### Finding the right pressure for a target lattice parameter a of MgCu2 (cubic Laves)

Using PBE in GPAW, we search for the pressure that gives MgCu2 (cubic Laves) a lattice parameter a of 6.737 Å, within a tolerance of 0.010 Å. Calculations can be done at 0, 5, 10, 15 and 20 GPa and at no other settings.

The first run, at 15 GPa, gives 6.774 Å.

We are too high at the moment. Recall that pressure usually shortens the lattice parameters. Following that, we try 20 GPa next, which gives 6.707 Å.

Neither 15 GPa nor 20 GPa gives a result within the tolerance, although the target of 6.737 Å lies between them. Of the two, 20 GPa comes closest with 6.707 Å. Drawing a straight line between the two results, we would reach the target at about 17.8 GPa.